Here we search 17 crystals that contain zinc for one whose maximum zone-centre phonon frequency without LO shift comes to 245.9 cm⁻¹ within 20.0 cm⁻¹. Calculations with SevenNet-l3i5 in SevenNet 0.13.0 are run for one candidate at a time.

The table below lists the mean nearest-neighbour distance for each candidate, taken from earlier calculations.

```
candidate,structure,mean nearest-neighbour distance (Å)
Na2MnZnO4,P-6m2,2.0135
Zn5HgTe6,P3m1,2.6938
ZnSn2PbO4,I4mm,2.1765
ZnRePb2O6,Fm-3m,2.1317
Zn2Cd5O7,C2/m,2.2281
HfZnF6,Fm-3m,2.0119
MgZn3GeO6,R3m,1.9822
MgZnSn2O6,R3,2.0612
Zn3CdO4,Cm,2.0294
Zn3Te2Se,P6_3mc,2.5837
MgZnGe2O6,C2/c,1.8180
MgZnTe2,R3m,2.7195
V2ZnP4O14,P-1,1.5969
MgZn3Cu2O6,R3,1.9831
ZnNi3,Cu3Au type,2.5245
TiZnSeC,R3m,2.1298
ScZn4InO7,P6_3/mmc,2.0100
```

For crystals that contain zinc, earlier results show that the mean nearest-neighbour distance and the maximum zone-centre phonon frequency without LO shift mostly move in opposite directions, so that a larger mean nearest-neighbour distance goes with a lower maximum zone-centre phonon frequency without LO shift. We used this trend to pick the next candidate.

The first candidate is Zn3CdO4, and its maximum zone-centre phonon frequency without LO shift comes out as 508.3 cm⁻¹.

The result is above the target. Following the rule of thumb, we turn to a larger mean nearest-neighbour distance and try ZnSn2PbO4 (2.1765 Å), which gives 455.7 cm⁻¹.

We need to bring the value down, so the next crystal should have a larger mean nearest-neighbour distance. We pick ZnNi3 (2.5245 Å) and get 261.0 cm⁻¹.

So this is the crystal that was sought, and the search ends at this point.